Among 12 crystals of four elements, a crystal with a band gap of 3.3 eV within 0.1 eV is sought. The candidates are calculated one after another with SCAN in VASP. Prior to these calculations, the structures were relaxed with PBE.

For all candidates the mean atomic mass is available beforehand, as given below.

<table>
<tr><th>candidate</th><th>structure</th><th>mean atomic mass (u)</th></tr>
<tr><td>ScAl3In2N6</td><td>Cm</td><td>37</td></tr>
<tr><td>La2YTi3O9</td><td>P-3m1</td><td>44</td></tr>
<tr><td>Si4SN4O</td><td>Cm</td><td>22</td></tr>
<tr><td>VCrW2N4</td><td>Pmm2</td><td>66</td></tr>
<tr><td>Mg6Te2SeS3</td><td>P31m</td><td>48</td></tr>
<tr><td>Ba2Tl2CuO6</td><td>I4/mmm</td><td>77</td></tr>
<tr><td>Zn2Cd3HgSe6</td><td>P3m1</td><td>95</td></tr>
<tr><td>AlNi12Si2Ge</td><td>I4/mmm</td><td>54</td></tr>
<tr><td>NaZr2HO5</td><td>Cm</td><td>32</td></tr>
<tr><td>Sr2TiSnO6</td><td>I4/m</td><td>44</td></tr>
<tr><td>Cs2Ag2I3Cl3</td><td>Fmm2</td><td>97</td></tr>
<tr><td>Cs4NbTlBr12</td><td>R-3m</td><td>99</td></tr>
</table>

For crystals of four elements, it is known from earlier results that the band gap is mostly smaller where the mean atomic mass is higher. This relation served as a guide in the search.

The first candidate is AlNi12Si2Ge, for which a band gap of 0.0 eV is obtained.

The result lies below the target. Accordingly, Si4SN4O, whose mean atomic mass of 22 u is lower, is calculated next and gives 5.2 eV.

From a straight line through the last two points, the target is expected near a mean atomic mass of 34 u. Among those remaining, NaZr2HO5 (32 u) is nearest, and its calculation gives 3.2 eV.

The target of 3.3 eV is reached within the tolerance, and the search was completed after three runs with this crystal.